Choosing the share of Ta replaced by Nb that gives Ta (bcc) a target density

We search for the share of Ta replaced by Nb that gives Ta (bcc) a density of 14.583 g/cm³ within 0.400 g/cm³. The density is calculated with PBE in VASP 6.6.1. Only the settings 0, 25, 50, 75 and 100 % are available for calculation.

Starting at 50 %, the result is 12.502 g/cm³. This is below the target. Since one run gives no direction, a second is made at 75 %. The result is 10.517 g/cm³. Drawing a straight line through the last two runs gives about 24 %. At 25 %, the nearest available setting, the result is 14.473 g/cm³. The target is met within the tolerance. The search ends with this run.